# Matching a target maximum zone-centre phonon frequency without LO shift within crystals of space group R3m that contain sulfur

Among 10 crystals of space group R3m that contain sulfur, I searched for one with a maximum zone-centre phonon frequency without LO shift of 324.44 cm⁻¹, to within 5.00 cm⁻¹, calculating candidates one by one with PBEsol in the unnamed code.

Below is the bulk modulus of each candidate, taken from earlier calculations.

```
candidate   bulk modulus (GPa)
Zn5TeSeS3                   67
AgSbS2                      65
Mg2Zn2CdS5                  65
Cd5TeSeS3                   54
CdHgTeS                     48
Mg2Cd2TeS3                  52
MgBe3SeS3                   78
Cu3AsSe3S                   75
Hg5TeSeS3                   53
Zn5Cd2Te6S                  49
```

I rely on a trend seen in earlier results for crystals of space group R3m that contain sulfur: those with a higher bulk modulus mostly have a higher maximum zone-centre phonon frequency without LO shift.

I start with CdHgTeS, which gives 256.82 cm⁻¹. The result is too low. Next is Cd5TeSeS3, whose bulk modulus is higher at 54 GPa, and it gives 285.52 cm⁻¹. To bring the value up I go to a higher bulk modulus: AgSbS2 at 65 GPa gives 324.35 cm⁻¹. This is the crystal I was looking for.